### Selection by effective electron mass among crystals of space group P3m1

Target: an effective electron mass of 0.866 mₑ within 0.030 mₑ, among 12 crystals of space group P3m1. Each candidate is calculated in turn with PBEsol in the unnamed plane-wave code.

The table lists the band gap of each candidate, as obtained in earlier calculations.

```
candidate   band gap (eV)
ScAlIn4N6            0.69
Mg2ZnCdSe4           1.26
LaLu3O6              3.83
Zn5CdSe2S4           1.34
CdPbSe2              0.84
LiCuBrCl             1.27
ScAl2N3              2.94
AlIn5AsP5            0.46
ZnCd5Se3S3           0.56
Mg6TeSeS4            1.16
Cu2ICl               0.45
Be2CdHgS4            0.88
```

Among crystals of space group P3m1, those with a larger band gap have mostly had a larger effective electron mass in earlier results, and the choice of candidates follows this.

First candidate: Mg6TeSeS4, giving 0.231 mₑ.

To bring the value up, ScAl2N3 with a larger band gap (2.94 eV) is calculated next: 0.845 mₑ.

The result is within the tolerance, and this crystal is the one sought.